We now ask at which biaxial strain in the (0001) plane the minimum direct gap of ScCu3Se3 (R-3) reaches 0.776 eV, to within 0.030 eV, and we answer this with calculations using PBEsol in GPAW 26.7.0. The calculations, however, can be carried out only at -1.5, 0, +1.5 and +3 %, so any answer has to come from among these settings.

Starting at 0 %, we obtain 0.828 eV. The value is above the target, but from one run alone we cannot tell in which direction to go. A second run at +3 % gives 1.044 eV. The last step went the wrong way, so we turn to the other side, to -1.5 %. It gives 0.687 eV. The target of 0.776 eV falls between the results for -1.5 % and 0 %, two adjacent settings, and neither is close enough to count. We therefore report the closer one, 0 %, with 0.828 eV, and note that a linear estimate puts the target at about -0.6 %.